Searching among crystals that contain silver for a crystal with a chosen maximum zone-centre phonon frequency without LO shift

Which of 11 crystals that contain silver has a maximum zone-centre phonon frequency without LO shift of 856.0 cm⁻¹, to within 30.0 cm⁻¹? The maximum zone-centre phonon frequency without LO shift is calculated for one candidate after another with MACE-MPA-0+D3(BJ) in MACE. Listed here is bulk modulus for the candidates, as found in earlier calculations.

```
candidate           bulk modulus (GPa)
AgCl (wurtzite)                  35.67
AgSbH4O4 (P2/m)                  42.75
CuAgSe (Cmcm)                    43.53
InAgPt3O8 (R3m)                 119.68
NaSc2AgO4 (C2/m)                113.83
NaAgCl2 (P4/mmm)                 35.93
AgI (wurtzite)                   30.06
NbAg3Se4 (P-43m)                 27.19
AlCd2AgTe4 (I-42m)               41.58
InAgI2Br2 (P2/m)                 18.03
TaAg3Sb2O9 (P-3m1)              168.92
```

Earlier results for crystals that contain silver show that those with a higher bulk modulus mostly have a higher maximum zone-centre phonon frequency without LO shift. This guides the choice among the candidates.

A first calculation on NbAg3Se4 yields 256.6 cm⁻¹. Since the result is too low, CuAgSe is chosen next for its higher bulk modulus of 43.53 GPa, and it gives 238.8 cm⁻¹. That is further from the target than before, so the bulk modulus of CuAgSe did not predict it well. The search continues. Since the result is too low, NaSc2AgO4 is chosen next for its higher bulk modulus of 113.83 GPa, and it gives 515.0 cm⁻¹. Too low. Next is InAgPt3O8, whose bulk modulus of 119.68 GPa is higher, with a result of 558.7 cm⁻¹. Too low. Next is TaAg3Sb2O9, whose bulk modulus of 168.92 GPa is higher, with a result of 857.5 cm⁻¹. The search is complete after five runs, since this crystal meets the target.